I search 13 crystals that contain oxygen for a Debye temperature of 578.6 K, within 10.0 K. Each candidate gets its own SevenNet-l3i5 calculation in SevenNet. Earlier calculations give the volume per atom for each candidate, listed below.

| candidate | structure | volume per atom (Å³) |
|---|---|---|
| Ca2SnTeO6 | C2/m | 13.73 |
| Ba3ZrHf2O9 | P4/mmm | 15.04 |
| NaAlO2 | R-3m | 9.77 |
| MgZnGe2O6 | C2/c | 11.65 |
| La2O3 | P-3m1 | 16.61 |
| Zr3NbO8 | Amm2 | 11.59 |
| Na3Ta2SbO9 | P-3m1 | 12.52 |
| MgZnGeO4 | Imma | 10.60 |
| YScAl2O6 | R3 | 10.90 |
| Sr2ZrHfO6 | P4mm | 14.55 |
| La3YO | Pm-3m | 28.17 |
| MgRuO3 | R-3 | 10.82 |
| La2TiSnO6 | R-3 | 14.64 |

The choice follows a trend from earlier results for crystals that contain oxygen: a larger volume per atom mostly comes with a lower Debye temperature. My first calculation is for MgZnGe2O6 and gives 413.0 K. The value is too low. Next is NaAlO2, with a smaller volume per atom of 9.77 Å³, and it gives 772.9 K. A straight line through the last two results puts the target at a volume per atom of about 10.78 Å³. Of the crystals left, MgRuO3 comes nearest (10.82 Å³), and it gives 444.8 K. The result falls short, so a crystal with a smaller volume per atom comes next. For MgZnGeO4 (10.60 Å³) I get 584.6 K. It falls within the tolerance, so this crystal is the one, found after four runs.